### Searching among crystals that contain aluminium for a chosen minimum direct gap

Among 12 crystals that contain aluminium, the aim is to find one with a minimum direct gap of 0.996 eV, within 0.200 eV. The minimum direct gap is calculated with HSE06 in the unnamed code, one candidate at a time. The geometries used here come from an earlier relaxation with PBEsol.

For each candidate the mean atomic mass is known in advance, as listed below.

| candidate | structure | mean atomic mass (u) |
|---|---|---|
| Li2AlGaO4 | C2/m | 21.8 |
| Al2O3 | R-3c | 20.4 |
| SrZrAl2O6 | I-42m | 32.9 |
| AlInBAs3 | Imm2 | 62.9 |
| La2AlGaO6 | R-3 | 47.1 |
| Al5GaN6 | P3m1 | 24.1 |
| Al2GaInP4 | R3m | 45.3 |
| AlCuC2O6 | R-3 | 21.1 |
| NbAlO4 | P-4m2 | 30.6 |
| AlGa2InP4 | P-4m2 | 50.6 |
| AlInO3 | P6_3/mmc | 38.0 |
| Al6Sb3As2P | Pm | 59.0 |

Earlier work on crystals that contain aluminium links the mean atomic mass to the minimum direct gap inversely. Where the mean atomic mass is higher, the minimum direct gap mostly falls. This guides the selection.

The search starts with AlCuC2O6, which gives 3.460 eV.

The result is above the target. Moving to a higher mean atomic mass leads to AlInO3, whose mean atomic mass is 38.0 u. The calculation gives 4.339 eV.

The result for AlInO3 moved away from the target, against the rule of thumb. The mean atomic mass is therefore not all that counts. The search goes on. Since the result is too high, a candidate with a higher mean atomic mass is chosen. Al6Sb3As2P has a mean atomic mass of 59.0 u and gives 1.221 eV.

A linear estimate from the last two results places the target near a mean atomic mass of 60.5 u. The closest remaining candidate is AlInBAs3, at 62.9 u. Its result is 0.898 eV.

This crystal is therefore the one sought, and the search ends.